The question for NiSb2 (Pnnm) is at which biaxial strain in the (010) plane its volume per atom reaches 20.90 Å³, within 0.02 Å³. We answer it with PET-MAD-S 1.6 calculations in UPET 0.3.1. It is worth keeping in mind that the runs are limited to a fixed set of settings, namely -1.5, -1, -0.5 and 0 %.

A first calculation at -0.5 % yields 21.05 Å³. As stretching a crystal usually gives it more volume, and the present value is too high, the search moves towards -1.5 %. With this setting we obtain 20.77 Å³. Drawing a straight line through the last two results, we expect the target near -1.04 %. We run the closest available setting, -1 %, and obtain 20.91 Å³. This result is close enough to the target of 20.90 Å³, and the search stops after three runs.